**Choosing the biaxial strain in the (10-10) plane that gives LuYAl2O6 (P-3m1) its target band gap**

Problem: at which biaxial strain in the (10-10) plane does the band gap of LuYAl2O6 (P-3m1) reach 3.508 eV, to within 0.006 eV? This is answered by calculations with PBE in the unnamed code. Calculations can only be run at the following settings: -0.8, 0, +0.8 and +1.6 %.

Run 1 at 0 %: 3.468 eV. The result is too low. To find the direction a second run is needed: at +0.8 % it gives 3.429 eV. Linearly, the target would lie at about −0.82 %. The closest setting available is −0.8 %. It gives 3.505 eV. The result agrees with the target of 3.508 eV within the tolerance, so no further runs are needed.